The aim here is to find the pressure that gives Cr (bcc) a shear modulus of 137.0 GPa, within 0.4 GPa. I ran the calculations with PBEsol in VASP 6.6.1. The available settings are 0, 2, 4, 6 and 8 GPa. No runs are possible between or beyond these values.

I began with a run at 0 GPa and got 130.6 GPa. My first run used a setting at one end of the available range, and its value was already too low. That left only the settings on one side, so I ran 2 GPa next, which gave 132.7 GPa.

A straight line through the last two runs reaches the target at about 6.1 GPa. The nearest setting available is 6 GPa, and it gave 136.8 GPa. Since this lies within the tolerance, no further runs were needed. The search took three runs in total.